This section determines, by r2SCAN calculations in the unnamed plane-wave code, the thickness of a film with (110) faces that brings the mean nearest-neighbour distance of MgHgTe2 (I-42d) to 2.7590 Å within 0.0008 Å. The set of permitted settings is restricted to 6.8, 9.1, 11.4 and 13.7 Å.

At 11.4 Å the calculation yields 2.7717 Å. Too high. With one point the direction is undetermined, so the next run is at 9.1 Å: 2.7626 Å. The last step fell short of the target. A run further along, at 6.8 Å, yields 2.7591 Å. With this result the target of 2.7590 Å is reached within the tolerance, and the search stops.

Every run from the preceding description appears in the table below, in sequence.

| thickness (Å) | mean nearest-neighbour distance (Å) |
|---|---|
| 11.4 | 2.7717 |
| 9.1 | 2.7626 |
| 6.8 | 2.7591 |